## The biaxial strain in the (111) plane at which Mg4TeSe3 (Pm-3m) attains a chosen strain normal to the plane

The aim here is to find the biaxial strain in the (111) plane at which Mg4TeSe3 (Pm-3m) has a strain normal to the plane of −1.28 % to within 0.10 %. We address this with PBEsol in VASP 6.6.1. Runs are available at -2, -1, +1 and +2 % and at no other settings.

Our first calculation was done at +1 %. It yields −0.62 %. The value so far is too high. Since a crystal that is stretched in a plane usually gets thinner across it, the next run moved to +2 %, which gave −1.24 %. That result lies within the tolerance, and no further runs were needed. The search took two runs in total.